### On the strain along [0001] under uniaxial stress required for a given density of WS2 (R3m)

This section seeks the strain along [0001] under uniaxial stress that brings the density of WS2 (R3m) to 7.955 g/cm³ within 0.010 g/cm³, using a series of GFN1-xTB calculations in tblite. The set of settings at which calculations were possible is limited to -1, 0, +1 and +2 %.

The starting point is 0 %, for which the calculation returns 8.101 g/cm³.

The search has so far produced a value that is too high. As stretching a crystal usually lowers its density, the next run is made at +2 %, which returns 7.956 g/cm³.

Since this agrees with the target of 7.955 g/cm³ to within the tolerance, the search concludes after two runs.